# Searching crystals that contain tin for a target minimum direct gap

Which of 9 crystals that contain tin has a minimum direct gap of 4.7 eV, within 0.2 eV? We calculate the minimum direct gap one candidate at a time with RS-DDH in the unnamed plane-wave code. The geometries used here come from an earlier relaxation with r2SCAN. For every candidate, the mean atomic mass is already known and listed here.

| candidate | mean atomic mass (u) |
|---|---|
| Sc2GeSnO7 (Cm) | 35.75 |
| GaAuSnS4 (I-4) | 73.38 |
| BaSnO3 (cubic perovskite) | 60.81 |
| LiGaSnS4 (I-4) | 46.23 |
| Sc2SiSnO7 (Cm) | 31.70 |
| Sc2TiSnO7 (Cm) | 33.50 |
| GaAgSnS4 (I-4) | 60.65 |
| Zn2SiSnO6 (R3) | 37.35 |
| NaGaSnS4 (I-4) | 48.52 |

Among crystals that contain tin, a higher mean atomic mass has mostly gone with a smaller minimum direct gap in earlier results, which helps us decide what to try.

The first candidate is GaAuSnS4, with a minimum direct gap of 1.8 eV. That is too low, so the next candidate should have a lower mean atomic mass: NaGaSnS4, with 48.52 u. It gives 4.0 eV. A straight line through the last two results puts the target at a mean atomic mass of about 40.61 u. Of the crystals left, Zn2SiSnO6 comes nearest, at 37.35 u, and gives 4.8 eV. That matches the target of 4.7 eV, so this is the crystal we were looking for, found after three runs.